Among 10 crystals that contain zirconium, the aim was to find one with a mean nearest-neighbour distance of 2.0373 Å within 0.0300 Å. The mean nearest-neighbour distance was calculated for one candidate at a time with PW91 in SIESTA. The mean atomic mass was already known for every candidate and is listed below.

| candidate | structure | mean atomic mass (u) |
|---|---|---|
| Ba2ZrPbO6 | P4/mmm | 67 |
| ZrHfO4 | I4_1/a | 56 |
| ZrHfNb2O8 | Pmm2 | 49 |
| Sr2ZrTiO6 | P4/mmm | 41 |
| ZrTe | NiAs type | 109 |
| ZrSiO4 | I4_1/amd | 31 |
| Zr2SiGe | Pmmm | 71 |
| Li4ZrTi3 | I4mm | 33 |
| ZrHfPdP | P2_1/m | 102 |
| Zr2HfCN2 | I4mm | 67 |

Earlier results for crystals that contain zirconium showed that those with a higher mean atomic mass mostly had a larger mean nearest-neighbour distance. This guided the choice of candidates.

A first calculation for ZrTe yielded a mean nearest-neighbour distance of 2.9466 Å. The value was above the target. A crystal with a lower mean atomic mass, ZrHfNb2O8 at 49 u, was calculated next and yielded 2.0575 Å. This matched the target of 2.0373 Å within the tolerance, so this crystal was the one being looked for.